This memo tracks a search: for Mg3Zn2CdO6 (Cm), what strain along [010] under uniaxial stress brings the density to 4.406 g/cm³ within 0.004 g/cm³? Each run uses MACE-MPA-0 in MACE. The settings available for runs are -3, -1.5, 0, +1.5 and +3 %, and only those.

First up is +1.5 %, giving 4.384 g/cm³.

So far the result is too low. We know that stretching a crystal usually lowers its density, so that points to 0 % as the next setting. It gives 4.404 g/cm³.

That is inside the tolerance, so the search stops here after two runs.